Which biaxial strain in the (0001) plane gives SnPbTeS (R3m) the volume per atom we want?

For SnPbTeS (R3m), which biaxial strain in the (0001) plane gives a volume per atom of 27.92 Å³, within 0.04 Å³? I find out by running PBEsol calculations in VASP 6.6.1. Keep in mind that the calculations cover just -1.2, 0, +1.2 and +2.4 %. Values in between were not computed.

I start at 0 % and get 28.20 Å³. With the value too high, I look at what we know: stretching a crystal usually gives it more volume. This points me to -1.2 %, and that run gives 27.90 Å³. This is within the tolerance of the target, so I stop here after two runs. An interpolation between the runs gives about -1.12 % for exactly 27.92 Å³.